Which biaxial strain in the (0001) plane gives W3MoTe4S4 (P3m1) a mean nearest-neighbour distance of 2.5452 Å, within 0.0010 Å? Runs with rev-vdW-DF2 in VASP 6.6.1 settle the question. Calculations are available only at the following settings: -2, -1, 0, +1 and +2 %.

The run at 0 % comes first and gives 2.5572 Å. Because stretching a crystal usually moves its atoms apart and the value so far is too high, −1 % is the setting to try next. It gives 2.5511 Å. A straight line through the last two runs reaches the target at about −2.0 %. The nearest available setting, −2 %, gives 2.5452 Å. The value falls inside the tolerance around the target, 2.5452 Å, and the search ends.

The runs described above are listed below in the order in which they were made.

| strain (%) | mean nearest-neighbour distance (Å) |
|---|---|
| 0 | 2.5572 |
| −1 | 2.5511 |
| −2 | 2.5452 |